### Search among crystals that contain tin for a given minimum direct gap

Which of 14 crystals that contain tin has a minimum direct gap of 0.46 eV, within 0.08 eV? The minimum direct gap is calculated with PBEsol in SIESTA, one candidate at a time. From earlier calculations, the candidates have the following values of mean nearest-neighbour distance:

| candidate | structure | mean nearest-neighbour distance (Å) |
|---|---|---|
| LiSn2BiO6 | R3 | 2.114 |
| Ge4SnTe2Se3 | R3m | 2.811 |
| Ge2SnTe3 | P-3m1 | 3.020 |
| Ba2TiSnO6 | Pmm2 | 2.137 |
| TaInSn2O6 | P4/mmm | 2.146 |
| Ca2SnO4 | I4/mmm | 2.071 |
| NaSnP | P6_3mc | 2.732 |
| ZnAg2SnS4 | I-4 | 2.400 |
| ZnCdSn4O6 | Cm | 2.150 |
| ZnSn2O3 | C2/m | 2.103 |
| Hf3SnO8 | P4/mmm | 2.188 |
| Si4GeSn | Imm2 | 2.435 |
| ScTaSn2O6 | P4/mmm | 2.129 |
| HfSnO4 | I4_1/amd | 1.988 |

The search is guided by a trend seen in earlier results for crystals that contain tin: where the mean nearest-neighbour distance is larger, the minimum direct gap is mostly smaller.

The search starts with Ba2TiSnO6, which gives 2.17 eV. The result is too high. A crystal with a larger mean nearest-neighbour distance follows, NaSnP at 2.732 Å, and gives 1.08 eV. Too high, so the search moves to a larger mean nearest-neighbour distance. The choice is Ge2SnTe3, with 3.020 Å, which gives 0.19 eV. By a linear estimate, the target lies at a mean nearest-neighbour distance of about 2.933 Å. The next candidate is Ge4SnTe2Se3, nearest at 2.811 Å, with a result of 0.39 eV. This crystal meets the target of 0.46 eV within the tolerance and is the one that was looked for.